At which biaxial strain in the (0001) plane does the Fermi velocity of In2AsN (P3m1) come to 3.65 ×10⁵ m/s, within 0.01 ×10⁵ m/s? I answered this with PBEsol calculations in VASP 6.6.1. The available settings are -1, -0.5, 0, +0.5 and +1 %. No runs are possible between or beyond these values.

I started at 0 %, which gave 3.58 ×10⁵ m/s. The value is too low, and one run alone does not show the direction. A second run at -1 % gave 3.55 ×10⁵ m/s. Wrong direction. On the other side, at +1 %, I got 3.65 ×10⁵ m/s. Since this lies within the tolerance, no further runs were needed. The search took three runs in total.